The task is to find the biaxial strain in the (110) plane that puts the density of W3MoO12 (P4/mmm) at 6.52 g/cm³, with a tolerance of 0.02 g/cm³. We calculate with r2SCAN, using VASP. The available settings are -2.4, -1.2, 0, +1.2 and +2.4 %. There are no runs at any other setting.

First run, at 0 %: 6.33 g/cm³. Current value: too low. The physics says that stretching a crystal usually lowers its density, so the next setting is -2.4 %, and it yields 6.52 g/cm³. That meets the target of 6.52 g/cm³ within the tolerance, which ends the search.